This part asks at which biaxial strain in the (001) plane the density of MnFe5Ni6 (P4/mmm) comes to 9.019 g/cm³, with a tolerance of 0.020 g/cm³. To answer this, calculations were run with PBEsol in VASP 6.6.1. Only a fixed set of settings is available for the runs, namely -3, -2, -1 and 0 %.

The value at -1 %, the first setting tried, is 8.961 g/cm³. Because stretching a crystal usually lowers its density, and the value at this point is too low, it makes sense to move to -3 %. This run gave 9.162 g/cm³. A linear estimate from the last two runs gives about -1.6 %. The next run is therefore made at -2 %, the nearest available setting, and gives 9.062 g/cm³. In the end, no setting meets the tolerance. The target of 9.019 g/cm³ is bracketed by the neighbouring settings -2 % and -1 %, of which -2 % is closer, giving 9.062 g/cm³. If the result changes linearly between them, the target would be reached at about -1.6 %.